Using the unnamed code with r2SCAN+rVV10, we look for the thickness of a film with (100) faces at which the mean nearest-neighbour distance of ZrTiO4 (Pmma) comes to 1.9229 Å, to within 0.0020 Å. Sampling is restricted to 3.9, 5.8, 7.8 and 9.7 Å, with nothing in between.

Starting at 5.8 Å yields 1.9158 Å. With the value below target and no direction yet known, a run at 9.7 Å follows and yields 1.9397 Å. With the target between the values at 5.8 Å and 9.7 Å, the next run at 7.8 Å gives 1.9226 Å. The target of 1.9229 Å is met within the tolerance, and the search is complete after three runs.

Run log, in chronological order:

```
thickness (Å),mean nearest-neighbour distance (Å)
5.8,1.9158
9.7,1.9397
7.8,1.9226
```